Biaxial strain in the (110) plane and the minimum direct gap of KZnF3 (cubic perovskite)

The aim of this series of runs is to find the biaxial strain in the (110) plane at which the minimum direct gap of KZnF3 (cubic perovskite) reaches 5.43 eV, within 0.02 eV. Each run is a PBEsol calculation in SIESTA. Because runs are possible only at -1.2, 0, +1.2 and +2.4 %, any setting outside this list lies beyond what the data set can address.

At 0 %, the starting point, the calculation yields 5.58 eV.

The value is above the target. Since one run alone does not tell in which direction to go, a second one follows at +1.2 %, giving 5.42 eV.

This is within the tolerance of the target, so the search ended here after two runs.

The interpolated setting for exactly 5.43 eV lies at about +1.13 %.